### Reaching a set mean nearest-neighbour distance in InBN2 (R32) by adjusting the pressure

Which pressure brings the mean nearest-neighbour distance of InBN2 (R32) to 1.6205 Å, give or take 0.0009 Å? The answer comes from rev-vdW-DF2 calculations in Quantum ESPRESSO. The data set covers 0, 4, 8 and 12 GPa and no intermediate settings.

A first calculation at 8 GPa yields 1.6146 Å. So far the result is too low, and pressure usually brings the atoms closer together. This points to 0 GPa as the next setting. It gives 1.6281 Å. Drawing a straight line through the last two results puts the target near 4.5 GPa. The closest setting on offer, 4 GPa, gives 1.6208 Å. That result is close enough to 1.6205 Å, and the search stops after three runs.